At which pressure does the lattice parameter c of Mg2CdFeO4 (P4/mmm) reach 5.6021 Å, within 0.0100 Å? I answer this with PBEsol calculations in VASP 6.6.1. The settings I can compute are limited to 0, 2.5, 5, 7.5 and 10 GPa.

I start at 0 GPa and obtain 5.8379 Å. My current result is too high, and pressure usually shortens the lattice parameters. I therefore chose 5 GPa and obtained 5.7058 Å. From a straight line through the last two points, the target lies at roughly 8.9 GPa. I use 10 GPa and get 5.5982 Å. This meets the target within the tolerance, which ends the search after three runs.